Which of the crystals that contain indium reaches the wanted effective hole mass?

We search 12 crystals that contain indium for one with an effective hole mass of 0.12 mₑ, within 0.02 mₑ, and calculate the effective hole mass with PBE in FLEUR for one candidate at a time. Before these calculations, PBEsol relaxes all crystal structures. The following table collects the band gap of the candidates from earlier calculations.

```
candidate  structure  band gap (eV)
GaInP2         P-4m2           1.00
AlIn2N3        I-4m2           0.55
AlInS3      P6_3/mmc           1.21
NaSrIn3P4      P-43m           0.41
ScGaInN3        P3m1           1.63
Sc2InN3        P-3m1           1.04
GaInN2         P-4m2           0.35
YSc2InN4       I-4m2           0.76
Y2ScInN4        P4mm           0.42
LiInTe2       I4/mcm           0.40
KInS2           R-3m           2.07
Sc2AlInN4     P4/mmm           0.86
```

Among crystals that contain indium, a larger band gap mostly goes with a larger effective hole mass, according to earlier results. The search uses this to pick candidates.

1. For YSc2InN4, the first candidate, we get 0.39 mₑ.
2. We are above the target and move to a smaller band gap: LiInTe2, at 0.40 eV, yields 0.43 mₑ.
3. This time the rule of thumb fails: LiInTe2 moves the result away from the target. We keep in mind that band gap is not all that counts and go on. We are above the target and move to a smaller band gap: GaInN2, at 0.35 eV, yields 0.13 mₑ.

This crystal meets the criterion, and the search closes.